# Picking a candidate from crystals that contain aluminium with a given volume per atom

To find which of 12 crystals that contain aluminium has a volume per atom of 14.92 Å³ within 0.50 Å³, I calculated the volume per atom for one candidate at a time with r2SCAN in the unnamed plane-wave code. The table below gives the known mean atomic mass of each candidate.

| candidate | structure | mean atomic mass (u) |
|---|---|---|
| Al2SbAs | P3m1 | 62.66 |
| Al2AuPt | P2_1/c | 111.50 |
| Ti2AlB | P6_3/mmc | 33.38 |
| Ta2Al3Rh | P6_3/mmc | 90.96 |
| Al2CuPSe2 | I-4m2 | 51.07 |
| TiAlCu | I4mm | 46.13 |
| YAl2N3 | Cmcm | 30.82 |
| ScAlIn2N4 | Cm | 44.70 |
| NbAl2SbO8 | Cm | 33.05 |
| AlGa2AsN2 | P3m1 | 44.89 |
| ZnAlGaSe4 | I-4 | 68.28 |
| Al3In2P5 | Imm2 | 46.55 |

What helps in picking candidates is that, for crystals that contain aluminium, earlier results mostly pair a higher mean atomic mass with a larger volume per atom. For YAl2N3, the first one tried, the volume per atom is 10.84 Å³. That is too low, so the next candidate should have a higher mean atomic mass: Al3In2P5, with 46.55 u. It gives 22.46 Å³. A straight line through the last two results puts the target at a mean atomic mass of about 36.34 u. Of the remaining candidates, Ti2AlB comes nearest (33.38 u), and it gives 15.02 Å³. So this crystal is the one, found after three runs.